Target mean nearest-neighbour distance: a search across crystals that contain aluminium

The aim of this search is a mean nearest-neighbour distance of 2.378 Å within 0.040 Å among 15 crystals that contain aluminium. The mean nearest-neighbour distance of each candidate was calculated individually with PBE in VASP 6.6.1. The mean atomic mass of each candidate is already known and is listed in the following table.

```
candidate       structure  mean atomic mass (u)
Sc2AlGaIn2N6         Pmm2                  41.7
Al6BiSb5            P-4m2                  81.6
AlGaIn2As2N2         Pmm2                  63.0
AlGa3O6                R3                  33.2
AlGaInB3P3N3           P3                  31.6
TiAl2Co2W              Pm                  67.3
ZrAl2         cubic Laves                  48.4
Ti6AlBSb              P-6                  49.6
Ta3NbAl4             Pmmm                  93.0
Al2Si              I4/mmm                  27.3
AlGa2In3N6             P1                  49.6
Ga3AlN4            Pmc2_1                  36.5
AlAgSeS               R3m                  61.5
Al2GaInO6             R32                  33.5
SrAl2S4              Cccm                  38.5
```

Earlier results for crystals that contain aluminium show that those with a higher mean atomic mass mostly have a larger mean nearest-neighbour distance. I used this to guide the choice of the next candidate.

For the first candidate, AlGa3O6, the calculation gives 1.927 Å.

The value is below the target. Moving to a higher mean atomic mass, I calculated AlAgSeS, whose mean atomic mass is 61.5 u, and found 2.338 Å.

The search therefore ends here, with this crystal as the one sought.